### Target uniaxial stress for ZnGaTlO4 (R3m): a search over strain along [11-20] under uniaxial stress

Using PBE in the unnamed plane-wave code, I look for the strain along [11-20] under uniaxial stress at which ZnGaTlO4 (R3m) reaches a uniaxial stress of 1.8 GPa, within 0.2 GPa. The settings I can compute are limited to -2, -1, +1 and +2 %.

Starting at -1 %, I get -1.2 GPa.

My current result is too low, and more stretching needs more tensile stress. I therefore chose +2 % and obtained 2.2 GPa.

With the target between the values at -1 % and +2 %, I choose +1 % next. The result is 1.1 GPa.

Outcome: no suitable setting. +1 % and +2 % are neighbouring settings whose results enclose 1.8 GPa, but each misses the tolerance. Best of the two is +2 % (2.2 GPa). By linear interpolation the target would be met at about +1.6 %.

Table of runs, in order of execution:

```
strain (%)  uniaxial stress (GPa)
-1                           -1.2
2                             2.2
1                             1.1
```